### Finding the pressure that gives CuSe (P6_3/mmc) the wanted lattice parameter a

We're searching for the pressure that gives CuSe (P6_3/mmc) a lattice parameter a of 3.8951 Å, plus or minus 0.0060 Å, by running PBEsol in VASP at several settings. Runs exist for 0, 2.5, 5 and 10 GPa. Those are the only settings we can pick from.

Our first setting is 2.5 GPa, and it gives 3.9261 Å.

The value so far is too high. We know that pressure usually shortens the lattice parameters, so the next setting should lie on the side that corrects this. That points to 5 GPa, which gives 3.8967 Å.

Since this is within the tolerance of the target value, there is no need for another run.